Question: which of the 12 crystals of two elements has a band gap of 3.5 eV, within 0.2 eV? I calculate the band gap with HSE06 in VASP 6.6.1, one candidate at a time. The geometries come from an earlier relaxation with LDA. For all candidates the mean atomic mass is known beforehand, as listed here:

\begin{tabular}{lr}
\hline
candidate & mean atomic mass (u) \\
\hline
Ag2Se (antifluorite) & 98.2 \\
GaN (wurtzite) & 41.9 \\
GeO2 (rutile) & 34.9 \\
WS3 (ReO3 type) & 70.0 \\
SiO2 (P4\_12\_12) & 20.0 \\
CO2 (Fd-3m) & 14.7 \\
GaP (zinc blende) & 50.3 \\
WSe3 (ReO3 type) & 105.2 \\
MgO (P4\_2/mnm) & 20.2 \\
TiO2 (rutile) & 26.6 \\
ZnTe (rock salt) & 96.5 \\
ScN (P6\_3/mmc) & 29.5 \\
\hline
\end{tabular}

Earlier results for crystals of two elements show that those with a higher mean atomic mass mostly have a smaller band gap. I use this to choose the next candidate. I begin with ZnTe and get 0.0 eV. That is below the target. I move to a lower mean atomic mass and take GaP (50.3 u), which gives 2.2 eV. A straight line through the last two results puts the target at a mean atomic mass of about 23.0 u. Of the candidates left, MgO is nearest (20.2 u), and it gives 5.3 eV. Linear estimate: a mean atomic mass of about 37.7 u. Among the remaining crystals GeO2 comes closest at 34.9 u. It gives 3.9 eV. Drawing a straight line through the last two points, I expect the target near a mean atomic mass of 39.1 u. I take GaN (41.9 u) and get 3.4 eV. This crystal meets the target of 3.5 eV, and the search is over.